For TaNbN2 (P-6m2), we look for the biaxial strain in the (0001) plane at which the density equals 11.75 g/cm³ within a tolerance of 0.01 g/cm³. The answer is found by running PBE calculations in VASP at several settings. Calculations in this data set can be run only at -1.5, -1, -0.5 and 0 %, and no intermediate settings are available.

The initial run is made at 0 % and gives 11.67 g/cm³.

The result up to here was too low. Given that stretching a crystal usually lowers its density, the appropriate next setting was -0.5 %, and it gave 11.76 g/cm³.

The result falls within the tolerance around the target 11.75 g/cm³, which ended the search after two runs.